# The strain normal to the plane of Hf3W4Si5 (Cm) as a function of biaxial strain in the (001) plane

We want to find the biaxial strain in the (001) plane at which Hf3W4Si5 (Cm) has a strain normal to the plane of −0.98 %, to within 0.10 %. The calculations use PET-OMAD-S in UPET. Calculations can be done at -1.5, -0.75, +0.75 and +1.5 % and at no other settings.

A first run at −0.75 % comes out at 0.56 %. So far the result is too high. We know that a crystal that is stretched in a plane usually gets thinner across it. That points us to +0.75 %, and this run gives −0.71 %. That step went the right way but not far enough, so we go further, to +1.5 %. It gives −1.36 %. The target of −0.98 % lies between the results for +0.75 % and +1.5 %, but neither is within the tolerance. The closest is +0.75 %, with −0.71 %. A straight line between the two results would reach the target at about +1.06 %.

Putting it all together, the runs appear below in the sequence they were carried out.

```
strain (%)  normal strain (%)
−0.75                    0.56
0.75                    −0.71
1.5                     −1.36
```